Biaxial strain in the (001) plane as a control on the minimum direct gap of LuIO (P4/nmm)

This exercise finds the biaxial strain in the (001) plane giving LuIO (P4/nmm) a minimum direct gap of 5.382 eV, within 0.006 eV. All runs are TASK calculations in GPAW. The crystal structures were relaxed with PBE+D3(BJ) before these calculations. The choice of settings is limited to -2, -1, 0, +1 and +2 %.

The search begins at 0 %, with a result of 5.338 eV.

This is too low, and one run does not show which way to go. A second run at +2 % gives 5.264 eV.

The linear estimate from the last two runs is about -1.2 %. We use the closest setting, -1 %, and get 5.365 eV.

The step helped but was too small. At -2 % the result is 5.383 eV.

The deviation from the target of 5.382 eV is within the tolerance, so no further runs are needed.

Interpolated between the runs, 5.382 eV corresponds to about -1.94 %.